The aim is to find the biaxial strain in the (0001) plane at which the density of Ni3Pb2S2 (R-3m) reaches 8.550 g/cm³ within 0.030 g/cm³. Each run uses PBE in GPAW. Only the settings -1.5, 0, +1.5 and +3 % are available for calculation.

A first calculation at 0 % gives 8.477 g/cm³. The last result was too low. The relevant physical fact is that stretching a crystal usually lowers its density. Accordingly, -1.5 % was chosen next. This run gave 8.613 g/cm³. The settings -1.5 % and 0 % are neighbours among those available. The target of 8.550 g/cm³ lies between their results. Neither result is within the tolerance. The closer one comes from -1.5 %, with 8.613 g/cm³. A straight line between the two results reaches the target at about -0.8 %.